The biaxial strain in its plane at which the mean nearest-neighbour distance of CaSn3O4 (single layer) attains 2.1940 Å, to within 0.0005 Å, is to be determined. For this purpose, calculations are carried out with PBEsol+D3(BJ) using SIESTA. The settings open to calculation are restricted to 0, +1, +2 and +3 %.

The starting point is +3 %, for which 2.2005 Å is found.

Because the current result is too high and stretching a crystal usually moves its atoms apart, the search proceeds to +1 %. The value found there is 2.1937 Å.

The target of 2.1940 Å is reached at +1 %, where 2.1937 Å is found, and the search is concluded after two runs.